## Crystals of space group I-4 that contain oxygen screened for a target net spin moment per atom

Which of 13 crystals of space group I-4 that contain oxygen has a net spin moment per atom of 0.568 μB, within 0.030 μB? The net spin moment per atom is calculated with PBE in VASP, one candidate at a time. For reference, the mean nearest-neighbour distance of each candidate, known from previous calculations, is tabulated here.

```json
[
  {"candidate": "BaSrRuSnO6", "mean nearest-neighbour distance (Å)": 2.161},
  {"candidate": "TaOsBi2O8", "mean nearest-neighbour distance (Å)": 1.974},
  {"candidate": "LiMnPO4", "mean nearest-neighbour distance (Å)": 1.697},
  {"candidate": "LiNiAsO4", "mean nearest-neighbour distance (Å)": 1.807},
  {"candidate": "LiMnAsO4", "mean nearest-neighbour distance (Å)": 1.819},
  {"candidate": "CaMgNi4O8", "mean nearest-neighbour distance (Å)": 1.909},
  {"candidate": "TaOsP2O8", "mean nearest-neighbour distance (Å)": 1.690},
  {"candidate": "LiFePO4", "mean nearest-neighbour distance (Å)": 1.688},
  {"candidate": "TaOsAs2O8", "mean nearest-neighbour distance (Å)": 1.959},
  {"candidate": "TaOsSb2O8", "mean nearest-neighbour distance (Å)": 1.969},
  {"candidate": "ZrHfTiNbO8", "mean nearest-neighbour distance (Å)": 1.956},
  {"candidate": "LiFeAsO4", "mean nearest-neighbour distance (Å)": 1.815},
  {"candidate": "CaTiRuPbO6", "mean nearest-neighbour distance (Å)": 2.091}
]
```

The selection was guided by earlier results for crystals of space group I-4 that contain oxygen, according to which those with a larger mean nearest-neighbour distance mostly have a smaller net spin moment per atom. For ZrHfTiNbO8, taken first, the net spin moment per atom is found to be 0.034 μB. The value falls short of the target. A smaller mean nearest-neighbour distance is chosen, that of LiFePO4 (1.688 Å), giving 0.571 μB. The crystal sought is therefore this one. No further candidates were examined.